Finding the biaxial strain in the (0001) plane that gives HfMoCN (P3m1) a chosen Fermi velocity

For HfMoCN (P3m1), we searched for the biaxial strain in the (0001) plane at which the Fermi velocity equals 3.580 ×10⁵ m/s to within 0.010 ×10⁵ m/s, using LAK as implemented in VASP. All structures were taken from an earlier relaxation with PBEsol. Runs could be performed only at -3, -2, -1 and 0 %.

Starting at 0 %, we obtain 3.557 ×10⁵ m/s. Because the first run was made at an extreme setting and its value came out too low, the search can move in one direction only. With −2 %, the result is 3.684 ×10⁵ m/s.

Now the target is enclosed by the runs at −2 % and 0 %, and the next run is placed between them, at −1 %. It gives 3.613 ×10⁵ m/s. Settings −1 % and 0 % are adjacent, and their results enclose the target of 3.580 ×10⁵ m/s. Neither is close enough, however. The best available choice is 0 %, which gives 3.557 ×10⁵ m/s. Drawing a straight line between the two results, one would expect the target near −0.4 %.

Each run mentioned in the text appears in the table below, arranged in the order of calculation.

| strain (%) | mean Fermi velocity (×10⁵ m/s) |
|---|---|
| 0 | 3.557 |
| −2 | 3.684 |
| −1 | 3.613 |